Goal: a minimum direct gap of 3.2 eV, within 0.1 eV, among 9 films with (100) faces. Method: PBEsol in GPAW, applied to one candidate after another.

Earlier calculations give the mean nearest-neighbour distance of each candidate. The table lists these values.

| candidate | crystal structure | film | mean nearest-neighbour distance (Å) |
|---|---|---|---|
| SnPb2TeSe2(100) | Imm2 | 4.4 Å | 2.81 |
| SrCaTi2O6(100) | I-42m | 5.4 Å | 1.95 |
| Sr2Ca2SiGe(100) | Pmn2_1 | 9.8 Å | 2.99 |
| ZnPbPF(100) | P4/nmm | 7.9 Å | 2.34 |
| TiO2(100) | rutile | 6.9 Å | 1.87 |
| TaPO5(100) | P4/nmm | 6.5 Å | 1.64 |
| RbC2N3(100) | Pbcm | 8.6 Å | 1.49 |
| GaInS3(100) | C2/m | 8.0 Å | 2.37 |
| NaZnAs(100) | P4/nmm | 10.3 Å | 2.66 |

For films with (100) faces, mean nearest-neighbour distance and minimum direct gap tend to move in opposite directions. A larger mean nearest-neighbour distance mostly means a smaller minimum direct gap. This trend steers the search.

First candidate: RbC2N3(100), with a minimum direct gap of 4.5 eV.

The last result is too high. So the next candidate has a larger mean nearest-neighbour distance: SrCaTi2O6(100), at 1.95 Å. It gives 3.3 eV.

This crystal is the one sought. The search took two runs.